### Matching a prescribed minimum direct gap within a set of crystals of four elements

Using the unnamed code with HSE06, I determine which of 9 crystals of four elements has a minimum direct gap of 3.2 eV, to within 0.1 eV, by calculating one candidate after another. The crystal structures were relaxed beforehand with PBE+D3(BJ).

Known beforehand is the mean atomic mass of each candidate, as listed here:

| candidate | structure | mean atomic mass (u) |
|---|---|---|
| In3TeSeS | Cm | 97.2 |
| WMoSe2S2 | Pm | 83.6 |
| Li3AgAuCl5 | Imm2 | 50.3 |
| Ti2Cd2P3Cl3 | C2/m | 52.0 |
| GaInSeS | P-6m2 | 73.9 |
| KYI2F2 | R3m | 70.0 |
| LiLaSO | P4/nmm | 48.5 |
| PtSnSe2S2 | P2/m | 89.3 |
| HfSn2Se3S3 | P3m1 | 83.2 |

I guide the choice by a trend seen in earlier results for crystals of four elements: those with a higher mean atomic mass mostly have a smaller minimum direct gap.

The first candidate is In3TeSeS, which gives 1.0 eV.

The value is below the target. I move to Li3AgAuCl5, whose mean atomic mass is lower (50.3 u), and obtain 3.2 eV.

This is the crystal sought. The search is complete.